**Which biaxial strain in the (0001) plane gives MoP (WC type) the density of states near the Fermi level we want**

Using AM05 in Elk, we look for the biaxial strain in the (0001) plane at which MoP (WC type) reaches a density of states near the Fermi level of 0.440 states/eV per atom, allowing 0.008 states/eV per atom either way. These calculations start from structures that had already been relaxed with PBEsol. Runs can only be done at the following settings: -2.4, -1.2, 0, +1.2 and +2.4 %.

Starting at 0 %, we get 0.385 states/eV per atom. The value is too low, but one run does not show the direction. We try −2.4 % next and get 0.348 states/eV per atom. A linear estimate from the last two runs gives about +3.6 %. The nearest setting we can use is +2.4 %, and it gives 0.454 states/eV per atom. We now know the target is somewhere between 0 % and +2.4 %. A run at +1.2 % gives 0.415 states/eV per atom. This search finishes without a setting inside the tolerance. The closest result is 0.454 states/eV per atom, from +2.4 %. The target of 0.440 states/eV per atom falls between the results of the neighbouring settings +1.2 % and +2.4 %, and a straight-line estimate places it near +2.0 %.